This section searches for the biaxial strain in the (10-10) plane that brings the mean nearest-neighbour distance of Zn2Cd5Se6S (R3m) to 2.5472 Å, to within 0.0020 Å, using Stillinger-Weber calculations in LAMMPS. For this question the available settings are 0, +1.5, +3 and +4.5 %. No other values can be computed.

At 0 %, the first run yields 2.5247 Å. It is known that stretching a crystal usually moves its atoms apart. As the value obtained so far is too low, the search moves to +3 %, and the result there is 2.5486 Å. The result lies within the tolerance, and the search stops here.